## Locating the biaxial strain in the (001) plane at which Cu2AgPd (P4/mmm) reached the desired in-plane stress

In this section, the biaxial strain in the (001) plane was sought at which the in-plane stress of Cu2AgPd (P4/mmm) reached −0.89 GPa to within 0.07 GPa. The runs were made with EAM in LAMMPS 22 Jul 2025. Only the settings -1.5, -0.75, +0.75 and +1.5 % were open to calculation.

The first run, at +0.75 %, gave 0.25 GPa.
So far the result had been too high. It is known that more stretching needs more tensile stress. The search therefore moved to −1.5 %, and this gave −0.89 GPa.
This result met the target of −0.89 GPa within the tolerance, which ended the search after two runs.